**Setting the volume per atom of HfC (rock salt) through the biaxial strain in the (001) plane**

Which biaxial strain in the (001) plane brings the volume per atom of HfC (rock salt) to 11.748 Å³ within 0.040 Å³? PBEsol runs in CP2K 2026.2 decide it. Only -3, -2, -1 and 0 % are available as settings.

Start at 0 %, giving 12.216 Å³. The value is too high. Since stretching a crystal usually gives it more volume, the next setting is −2 %, which gives 11.823 Å³. Still short of the target. Continuing to −3 % gives 11.629 Å³. No match. The target of 11.748 Å³ sits between the results for the adjacent settings −3 % and −2 %, both outside tolerance. −2 % is closest with 11.823 Å³. A straight line between the two results meets the target at roughly −2.4 %.